Finding the strain along [0001] under uniaxial stress that gives AlGaO3 (R-3) a target volume per atom

For AlGaO3 (R-3), the strain along [0001] under uniaxial stress is varied until the volume per atom comes to 9.356 Å³ within 0.010 Å³. Runs use VASP with PBE. Calculations can be run at -1.2, 0, +1.2 and +2.4 % and at no other settings.

The first run, at 0 %, gives 9.416 Å³. It is known that stretching a crystal usually gives it more volume. As the value so far is too high, -1.2 % is chosen next and yields 9.349 Å³.

The tolerance is met, which completes the search after two runs. An exact value of 9.356 Å³ would lie at about -1.07 %, by interpolation.